**Tuning the ionisation energy of SrMgSe2 (P4/mmm) by thickness of a film with (110) faces**

For SrMgSe2 (P4/mmm), the thickness of a film with (110) faces giving an ionisation energy of 4.54 eV, within 0.01 eV, is located through PBEsol calculations in VASP. The available settings are limited to 5.9, 8.9, 11.8 and 14.8 Å. No other values can be run.

Run 1 is at 14.8 Å: 4.44 eV. The opening run at the end of the available range fell short of the target. With one side excluded, 11.8 Å is tried next. It gives 4.52 eV.

Not far enough yet. A run further on, at 5.9 Å, gives 4.77 eV. Next is 8.9 Å, between 5.9 Å and 11.8 Å, which bracket the target. It gives 4.54 eV. The target is met within the tolerance, which ends the search.